Calculations with Tersoff in LAMMPS are used to determine the share of C replaced by Si at which C (diamond) reaches a density of 2.568 g/cm³, allowing a deviation of 0.060 g/cm³. Calculations are available only at 0, 50, 87.5 and 100 %, so the answer can be given only in terms of these settings.

Starting at 100 %, the first run returns 2.332 g/cm³. With the first run at one end of the range producing a value that was too low, only settings lying on one side were left to examine. Of these, 87.5 % came next, and the result was 2.561 g/cm³. This falls within the tolerance around the target of 2.568 g/cm³, so the search closes after two runs.